Which of 9 crystals that contain fluorine has a shear modulus of 33.54 GPa, within 0.70 GPa, is examined here with SevenNet-0 in SevenNet, the shear modulus being calculated for one candidate at a time. As a starting point, the volume per atom of each candidate, as determined in earlier calculations, is shown below.

| candidate | structure | volume per atom (Å³) |
|---|---|---|
| Cd3Br4F2 | I4/mmm | 31.412 |
| RbHgF3 | cubic perovskite | 19.878 |
| LaH2F | P6/mmm | 17.632 |
| AgSbF4 | R-3m | 15.659 |
| MgZnIn4N4F4 | F-43m | 14.631 |
| ThNa2F6 | P-62m | 13.619 |
| Na2AlNiF7 | Imma | 12.249 |
| Rb4BrClF2 | P4/m | 30.641 |
| MgZnGa4N4F4 | F-43m | 12.451 |

Earlier results indicate that, within crystals that contain fluorine, the shear modulus mostly falls as the volume per atom rises: those with a larger volume per atom have a lower shear modulus. The search was directed on this basis.

1. The first candidate is AgSbF4, for which a shear modulus of 17.69 GPa is obtained.
2. This result is too low, so a crystal with a smaller volume per atom is taken next: Na2AlNiF7, with a volume per atom of 12.249 Å³. It gives 33.15 GPa.

The target of 33.54 GPa is reached within the tolerance, and the search was completed after two runs with this crystal.